Using PBEsol in ABINIT 10.8.3, I calculate the electron affinity of 8 films that contain iodine one by one until one comes to 2.295 eV, within 0.050 eV.

Here is the band gap of each candidate, as known from previous calculations.

```
candidate        crystal structure                    film  band gap (eV)
KI(001)                          –   8 Å, K at the surface           3.76
CsI(110)                 rock salt                  10.8 Å           3.55
NaI(110)                 rock salt                   4.5 Å           3.51
Sr2MgH5I(10-10)                  –   9 Å, I at the surface           1.83
Li3ICl2(100)                I4/mmm                   7.8 Å           3.24
TlI(001)                         –  8 Å, Tl at the surface           2.99
LiI(001)                 rock salt                  14.8 Å           4.25
RbI(001)                         –  8 Å, Rb at the surface           3.82
```

In earlier results for films that contain iodine, the band gap and the electron affinity mostly move in opposite directions: a larger band gap usually means a smaller electron affinity. I let this guide the search.

My first calculation is for TlI(001), which gives 2.865 eV. Since the value is too high, I move to RbI(001), whose band gap is larger at 3.82 eV. The result is 1.813 eV. By a straight line through the two latest results, the target should lie at a band gap near 3.44 eV. The remaining crystal closest to this is NaI(110) (3.51 eV). Its result is 2.308 eV. So this crystal is the one I wanted, and I stop here.